Which shear strain between [001] and [110] gives Mg2Sn (antifluorite) a minimum optical phonon frequency of 173.70 cm⁻¹, within 0.80 cm⁻¹? Each run is a PBE calculation in VASP. Runs are limited to 0, +1.5, +3 and +4.5 %.

First run at +3 %: 176.27 cm⁻¹. Too high. One run does not show which way to go, so a second run is made at 0 %: 183.57 cm⁻¹. A straight line through the last two runs reaches the target at about +4.1 %. Nearest available setting: +4.5 %, giving 172.28 cm⁻¹. Result of the search: no suitable setting. The neighbouring settings +3 % and +4.5 % give results on either side of 173.70 cm⁻¹, both outside the tolerance. +4.5 % comes closest, with 172.28 cm⁻¹. On a straight line between the two results, 173.70 cm⁻¹ is reached at about +4.0 %.